Pressure and the mean nearest-neighbour distance of Ni3Cu3Sn2 (R3m)

Target: a mean nearest-neighbour distance of 2.499 Å within 0.005 Å for Ni3Cu3Sn2 (R3m). Variable: pressure. Calculations: PET-OMat-S, UPET. Restriction: the setting is limited to 0, 5, 10 and 20 GPa.

First run, at 0 GPa: 2.592 Å. Result so far: too high. Known relation: pressure usually brings the atoms closer together. Next setting accordingly: 5 GPa. Value: 2.564 Å.

By a straight line through the last two points, the target lies at about 16.6 GPa. Next run at 20 GPa, the nearest possible setting, gives 2.500 Å. The target is 2.499 Å, and this result is within the tolerance. Total: three runs.